Question: which of 12 films with (010) faces has an electron affinity of 2.467 eV, within 0.100 eV? Electron affinity was calculated one candidate at a time with PBEsol in GPAW.

Known band gaps from earlier calculations, per candidate:

| candidate | crystal structure | film | band gap (eV) |
|---|---|---|---|
| YS2(010) | C2/m | 4.3 Å | 2.063 |
| BaSbBr(010) | Fdd2 | 5.1 Å | 0.925 |
| Cs3Rb3IBr2Cl3(010) | Cmm2 | 8.7 Å | 3.861 |
| Ag2SO4(010) | Fddd | 8.5 Å | 1.265 |
| SiGe5(010) | Imm2 | 6.0 Å, H-capped | 1.283 |
| AlInP2(010) | Pmc2_1 | 20.8 Å | 1.340 |
| GeSnTeSe(010) | R3m | 6.3 Å | 0.310 |
| CsRbSiI5Br(010) | Imm2 | 4.0 Å | 1.006 |
| Si3Ge2Sn(010) | Imm2 | 8.1 Å, H-capped | 0.807 |
| ScAl3N4(010) | Cm | 6.4 Å | 2.555 |
| Al2InAs2P(010) | Cm | 8.1 Å | 1.174 |
| KCSN(010) | Pbcm | 6.6 Å | 4.320 |

In films with (010) faces, the band gap and electron affinity have mostly moved in opposite directions in earlier results: a larger band gap, a smaller electron affinity. That is used to pick the next candidate.

Starting with BaSbBr(010), the electron affinity comes out as 2.732 eV. Too high. Moving to a larger band gap, I ran Ag2SO4(010) (band gap 1.265 eV) and got 4.861 eV. Contrary to the rule of thumb, Ag2SO4(010) lands further from the target, so more than band gap matters. Since the value is too high, a larger band gap is needed. Cs3Rb3IBr2Cl3(010), with 3.861 eV, gives 1.273 eV. Linear estimate from the last two points: band gap about 2.997 eV. Nearest candidate left: ScAl3N4(010) at 2.555 eV. Result: 2.522 eV. This crystal meets the target within the tolerance. Total: four runs.